The question is at which biaxial strain in the (001) plane the density of ZrTiPb2O6 (I4/m) reaches 7.865 g/cm³, within 0.020 g/cm³. It is answered by PET-OMat-S calculations in UPET. Runs can be performed at the following settings only: -1.6, -0.8, 0, +0.8 and +1.6 %.

A first run at 0 % gives 8.016 g/cm³. It is known that stretching a crystal usually lowers its density. With the current value too high, the search was therefore moved to +0.8 %, which gave 7.939 g/cm³. Linear estimation from the last two runs points to about +1.57 %, so +1.6 % is used as the nearest setting. This yields 7.859 g/cm³. The search ends at +1.6 %, where 7.859 g/cm³ is obtained, after three runs.

For reference, all runs are collected below in the order in which they were made.

| strain (%) | density (g/cm³) |
|---|---|
| 0 | 8.016 |
| 0.8 | 7.939 |
| 1.6 | 7.859 |